### Searching crystals of space group Imm2 for a set maximum zone-centre phonon frequency without LO shift

We searched 8 crystals of space group Imm2 for a maximum zone-centre phonon frequency without LO shift of 516 cm⁻¹ within 4 cm⁻¹, running Tersoff in LAMMPS 22 Jul 2025 on one candidate at a time. Each candidate's volume per atom, taken from earlier calculations, is given in the table.

```
candidate  volume per atom (Å³)
Si9Ge                    20.276
SiGe5                    22.162
Si5Ge                    20.436
SiGe2                    21.711
Si7Ge3                   20.766
Si9C                     17.625
Si3Ge                    20.641
Si2Ge                    20.848
```

For crystals of space group Imm2, a larger volume per atom had mostly come with a lower maximum zone-centre phonon frequency without LO shift in earlier results, so the search followed that trend.

We started with SiGe2, which gave 443 cm⁻¹. Too low: the next choice was Si7Ge3, whose volume per atom was smaller at 20.766 Å³. The result was 525 cm⁻¹. A linear estimate from the last two results gave a volume per atom of about 20.870 Å³. The closest remaining candidate was Si2Ge (20.848 Å³), which gave 514 cm⁻¹. Si2Ge met the target with 514 cm⁻¹, after three runs.